You wanted to know which of the 10 crystals that contain copper has a formation energy of -0.42 eV/atom, within 0.03 eV/atom. Since the formation energy has to be calculated for one candidate at a time, I ran them one after another with r2SCAN in GPAW 26.7.0. The table below lists the mean atomic mass of each candidate, which was already known.

```
candidate,mean atomic mass (u)
Cu3Sn (Pmmn),77.3
Al4NiCuRhRu (Pmm2),54.3
In3Cu (Cu3Au type),102.0
CdCu2SnSe2S2 (P1),72.5
CuAsTe (Pnma),88.7
Cu2ZnSnS4 (I-4),54.9
ZnCu2PbS4 (Pmn2_1),66.0
Cu3Au3Sn5Bi (P3m1),132.0
RbCuO (I4/mmm),55.0
Al3CoNiCu (Amm2),43.7
```

Since earlier results for crystals that contain copper show that a higher mean atomic mass mostly comes with a higher formation energy, I let this guide the choice.

The first candidate was In3Cu, with a formation energy of 0.17 eV/atom. Being too high, the result pointed to a crystal with a lower mean atomic mass. That was RbCuO, at 55.0 u, with a result of -1.04 eV/atom. From a straight line through the last two results I estimated a mean atomic mass of about 79.1 u, and Cu3Sn, at 77.3 u, was the closest one still untried. Its result was 0.02 eV/atom. The last two results, joined by a straight line, point to a mean atomic mass of about 68.0 u. Among the remaining crystals ZnCu2PbS4 is closest, with 66.0 u, and it gave -0.49 eV/atom. On a straight line through the previous two points the target falls at a mean atomic mass of about 67.6 u. Taking the nearest candidate left, CdCu2SnSe2S2 (72.5 u), gave -0.48 eV/atom. We have now finished five runs without finding a suitable crystal. Taken together, the search rule and the results suggest a mean atomic mass somewhere between 72.5 u and 77.3 u, with -0.42 eV/atom as the value we were after, but there is no candidate left to try in that range. For reference, the closest value came from CdCu2SnSe2S2, which gave -0.48 eV/atom.